Runs with r2SCAN in GPAW 26.7.0 determine the pressure at which HfGeO4 (I4_1/a) has a lattice parameter c of 10.2116 Å, within 0.0200 Å. Only the settings 0, 5, 10 and 20 GPa are available for this search.

The search begins at 0 GPa, which yields 10.5148 Å. The value so far is too high. Since pressure usually shortens the lattice parameters, the search moves to 5 GPa, which gives 10.4228 Å. A linear estimate from the last two runs puts the target near 16.5 GPa. The run at 20 GPa, the closest setting available, gives 10.2038 Å. This lies within the tolerance, so the search stops here.